For WSn2 (P6_222) I looked for the thickness of a film with (0001) faces that gives a surface energy of 0.82 J/m², accepting a deviation of up to 0.01 J/m². The calculations were done with PBE in GPAW 26.7.0. For this check, calculations are possible at 7.5, 10, 12.5 and 15 Å only, and I cannot add intermediate settings.

My first setting was 10 Å, which gives 0.87 J/m². That is too high, and one run does not tell me which direction to go, so I tried 7.5 Å next. It gives 0.96 J/m².

That step went the wrong way, so I switched to 15 Å on the other side. It gives 0.82 J/m². This is close enough to the target of 0.82 J/m², and the search ends after three runs.